**Matching a required minimum direct gap within a set of crystals that contain platinum**

The question considered is which of 10 crystals that contain platinum reaches a minimum direct gap of 1.54 eV, with a tolerance of 0.06 eV. The minimum direct gap is computed candidate by candidate, with PBE in CP2K. Earlier calculations give the following values of mean nearest-neighbour distance for the candidates.

```
candidate	mean nearest-neighbour distance (Å)
Sr3CdPtO6 (R-3c)	2.24
HgPtSe2 (C2/m)	2.49
PtP2 (Pa-3)	2.27
ZnPtSe2 (C2/m)	2.44
PtPbBr6 (R-3m)	2.59
Rb2PtBr6 (Fm-3m)	2.81
Sr3ZnPtO6 (R-3c)	2.19
Li4PdPtF12 (R-3m)	1.97
Sr2PtSO6 (C2/m)	1.91
Sr3MgPtO6 (R-3c)	2.19
```

For crystals that contain platinum, earlier results indicate that mean nearest-neighbour distance and minimum direct gap mostly move in opposite directions. Candidates with a larger mean nearest-neighbour distance are therefore expected to have a smaller minimum direct gap.

The first calculation, for PtPbBr6, yields 1.14 eV.

This result is too low. A crystal with a smaller mean nearest-neighbour distance is therefore next. This is ZnPtSe2, with a mean nearest-neighbour distance of 2.44 Å. It gives 0.91 eV.

Against the guiding tendency, the value for ZnPtSe2 is further from the target. The search continues, taking this into account, since the mean nearest-neighbour distance is not decisive on its own. Since the result is below target, Sr3ZnPtO6 is chosen for its smaller mean nearest-neighbour distance of 2.19 Å. It gives 2.54 eV.

On a straight line through the last two points, the target corresponds to a mean nearest-neighbour distance of approximately 2.34 Å. The nearest remaining crystal, PtP2 (2.27 Å), gives 1.55 eV.

The result is close enough to 1.54 eV, so this is the crystal that was looked for. The search took four runs.